**Search over biaxial strain in the (0001) plane for a chosen volume per atom of Al7Sb2As2P3 (R3m)**

At which biaxial strain in the (0001) plane does the volume per atom of Al7Sb2As2P3 (R3m) come to 23.34 Å³, within 0.08 Å³? This was answered with WC calculations in SIESTA 5.4.2. Runs were possible only at -4.5, -3, -1.5 and 0 %.

At 0 %, the first run gave 23.84 Å³. The last value came out too high. As stretching a crystal usually gives it more volume, the appropriate side was clear, and -3 % produced 22.82 Å³. A linear estimate from the last two runs put the target near -1.5 %. The run at -1.5 %, the closest setting available, gave 23.32 Å³. Target met at -1.5 %, with 23.32 Å³, after three runs.